### Finding the biaxial strain in the (0001) plane that gives Mg4As2O9 (P-3c1) a chosen band gap

We ask at which biaxial strain in the (0001) plane the band gap of Mg4As2O9 (P-3c1) reaches 3.74 eV, within 0.02 eV, and answer with r2SCAN calculations in the unnamed plane-wave code. PBE supplies the relaxed structures on which these calculations rest. We treat the settings as a discrete list: -3.6, -2.4, -1.2 and 0 %. A run at any value outside this list is not possible.

We begin at -3.6 %, which gives 4.11 eV. Our first choice is the setting at one end of the range, and the result is too high. Only one side is left to search. We continue with -1.2 %, which gives 3.90 eV. If we draw a straight line through the last two results, it hits the target near +0.6 %. At 0 %, the nearest setting, we obtain 3.73 eV. With this value inside the tolerance, the search is complete after three runs.